This search covers 15 crystals of three elements. The target volume per atom is 18.6 Å³, within 0.9 Å³. Candidates are calculated one after the other with PBE in VASP.

Known mean atomic mass of the candidates:

```
candidate,structure,mean atomic mass (u)
Na2V2Te3,P4/mmm,76
GaRe2Sb3,P6/mmm,135
CdSn5O,P4/mmm,103
TiPdSe4,P6/mmm,78
YPt3F2,P6/mmm,119
La3Pt2As,P6/mmm,147
MgZn5O6,C2,37
Tl3ICl2,P6/mmm,135
Ga5As3N2,C2/m,60
Si3B2C2,P-6m2,19
KHfS2,P-6m2,70
LaCuSb2,P4/nmm,111
InBiO2,P-3m1,89
ZnAg2S2,P-6m2,69
Si5Pb11C4,P1,123
```

Earlier results for crystals of three elements show a trend. Those with a higher mean atomic mass mostly have a larger volume per atom. This guides the choice of candidates.

Run 1 is for GaRe2Sb3. It gives 20.6 Å³. The last result is too high, so the search moves to a lower mean atomic mass. Si5Pb11C4 (123 u) gives 25.8 Å³. Si5Pb11C4 moved the value away from the target, against the rule of thumb. The mean atomic mass alone does not decide the result. The search continues. Since the value is too high, InBiO2 is calculated next for its lower mean atomic mass of 89 u. The result is 18.4 Å³. This crystal is the one sought. The search ends.